**Worked example: which biaxial strain in the (0001) plane yields the wanted band gap for Mo2Se3S (P3m1)**

Problem: at which biaxial strain in the (0001) plane does the band gap of Mo2Se3S (P3m1) reach 0.54 eV, within 0.04 eV? We answer this with calculations using r2SCAN+D3(BJ) in VASP. The allowed settings are -3, -1.5, 0, +1.5 and +3 %, and no others.

Step 1: run at 0 %. The value is 0.85 eV. We are above the target. To find the direction, we make a second run at −3 %. It yields 1.03 eV. The last step went the wrong way. We therefore try +1.5 %, on the other side. This gives 0.57 eV. This lies within the tolerance, so we are done.